## Finding the biaxial strain in the (001) plane that gives Zn8Cu5 (I-43m) a target mean nearest-neighbour distance

I look for the biaxial strain in the (001) plane that gives Zn8Cu5 (I-43m) a mean nearest-neighbour distance of 2.5492 Å, within 0.0007 Å. Method: PBE, run in VASP. I can only run the calculation at -1, -0.5, 0, +0.5 and +1 %.

I start at +1 %. It gives 2.5532 Å. The value so far is too high. Since stretching a crystal usually moves its atoms apart, I moved to +0.5 %, which gave 2.5506 Å. A straight line through the last two runs reaches the target at about +0.23 %. The nearest setting available is 0 %, which gives 2.5471 Å. The results for 0 % and +0.5 % lie on either side of 2.5492 Å, and these two settings are neighbours. Both are outside the tolerance, so the search stops here. +0.5 % comes closest, with 2.5506 Å. A linear estimate gives +0.30 % for the target.